# A hunt through crystals that contain tantalum for a target formation energy

The search is for one of 11 crystals that contain tantalum with a formation energy of -0.4465 eV/atom, give or take 0.0200 eV/atom. Each candidate is calculated in turn with PET-OMAD-S in UPET 0.3.1. Previous calculations provide a starting point: the mean nearest-neighbour distance of each candidate, shown here.

| candidate | mean nearest-neighbour distance (Å) |
|---|---|
| TaAl7CuW2 (Cm) | 2.62 |
| TaVSiC (R3m) | 2.20 |
| HfTa2Si6 (C222) | 2.58 |
| Ti2TaSi6 (C222) | 2.54 |
| Ta2AsP (Amm2) | 2.53 |
| TiTaVC3 (I4mm) | 2.08 |
| TaAl3 (P4/mmm) | 2.80 |
| TaNb (P4/mmm) | 2.84 |
| TiTaN (P31m) | 2.10 |
| Ta3VC4 (Pmmm) | 2.16 |
| TaVMoC2 (R3m) | 2.10 |

Among crystals that contain tantalum, a larger mean nearest-neighbour distance has mostly gone together with a higher formation energy in earlier results. That helps decide which candidate to try.

Our first calculation, for TaAl3, gives -0.1062 eV/atom.

The value lies above the target. A crystal with a smaller mean nearest-neighbour distance should help, so Ta2AsP (2.53 Å) is next, giving -0.6925 eV/atom.

The last two results, joined by a straight line, reach the target at a mean nearest-neighbour distance of about 2.64 Å. Among the remaining crystals, TaAl7CuW2 is nearest with 2.62 Å, giving -0.1581 eV/atom.

Drawing a straight line through the last two points suggests a mean nearest-neighbour distance of roughly 2.57 Å. The nearest remaining candidate is HfTa2Si6 (2.58 Å), which gives -0.5831 eV/atom.

So the search closes without a find. To reach the target of -0.4465 eV/atom, the guiding rule and the numbers gathered so far call for a mean nearest-neighbour distance between 2.58 Å and 2.62 Å. None of the candidates left to try sits there, and the nearest value we saw was -0.5831 eV/atom, for HfTa2Si6.